## SrHfBi2Sb4 (P4/mmm): mean nearest-neighbour distance against pressure

Problem: find the pressure at which the mean nearest-neighbour distance of SrHfBi2Sb4 (P4/mmm) reaches 3.2113 Å within 0.0030 Å. The mean nearest-neighbour distance is calculated with PBEsol in VASP. Calculations are available only at the following settings: 0, 1, 2, 3 and 4 GPa.

The search begins at 0 GPa, where the value obtained is 3.2257 Å. Present result: too high. Relevant relation: pressure usually brings the atoms closer together. Next setting: 2 GPa. Result at 2 GPa: 3.1977 Å. A straight line through the last two runs reaches the target at about 1.0 GPa. The nearest available setting is 1 GPa, which gives 3.2112 Å. The tolerance is met, and no further runs are needed. The search took three runs.